Volume per atom of SiO2 (Fd-3m) as a function of share of Si replaced by Ge

Problem: at which share of Si replaced by Ge does the volume per atom of SiO2 (Fd-3m) reach 21.15 Å³, within 0.20 Å³? Calculations with SevenNet-0 in SevenNet answer this. The calculations are restricted to the settings 0, 25, 50, 75 and 100 %.

A first calculation at 75 % returns 20.14 Å³. Too low. To find the direction, a second run follows at 50 %, with the result 19.13 Å³.

A straight line through the last two runs reaches the target at about 100 %. The nearest available setting is 100 %, which gives 21.26 Å³. This meets the target 21.15 Å³ within the tolerance. The search ends, having taken three runs.

The complete sequence of runs is given in the following table.

| share replaced (%) | volume per atom (Å³) |
|---|---|
| 75 | 20.14 |
| 50 | 19.13 |
| 100 | 21.26 |